For Zn2Au (I4/mmm), we search for the strain along [110] under uniaxial stress that gives a volume per atom of 15.343 Å³ within 0.005 Å³, calculating each setting with PET-MAD-S 1.6 in UPET. Keep in mind that calculations are available only at 0, +0.75, +1.5 and +2.25 %, so the answer has to be one of these settings.

A first run at 0 % gives 15.312 Å³. So far the result is too low. Recall that stretching a crystal usually gives it more volume. Following that, we try +0.75 % next and obtain 15.344 Å³. That is close enough to the target of 15.343 Å³, and the search ends after two runs. If we interpolate between the runs, we expect precisely 15.343 Å³ at about +0.727 %.